**The transverse speed of sound of crystals that contain scandium: locating a match**

Which of 9 crystals that contain scandium has a transverse speed of sound of 5.4 km/s, within 0.1 km/s? We calculate the transverse speed of sound one candidate at a time with PET-OMAD-S in UPET. The mean atomic mass is known beforehand for every candidate, as the table shows.

| candidate | structure | mean atomic mass (u) |
|---|---|---|
| Sc3ZrRu4 | Im-3m | 78.8 |
| ScAlIn2N4 | Cmmm | 44.7 |
| Sc2GaInN4 | R-3m | 41.3 |
| ScTaO4 | P2/c | 48.3 |
| YSc3In3N7 | R3m | 47.6 |
| Sc3AuRh2 | P-3m1 | 89.6 |
| Sc5GaN6 | C2/m | 31.5 |
| ScTi2N3 | Immm | 30.5 |
| YSc2In3N6 | Imm2 | 50.6 |

Among crystals that contain scandium, a higher mean atomic mass mostly goes with a lower transverse speed of sound, according to earlier results. This guides our choice of candidates. The first candidate is Sc3ZrRu4, and its transverse speed of sound comes out as 2.7 km/s. The value lies below the target, so the next candidate has a lower mean atomic mass: Sc5GaN6 at 31.5 u, giving 5.4 km/s. The result satisfies the target 5.4 km/s, so the search ends here. It takes two runs.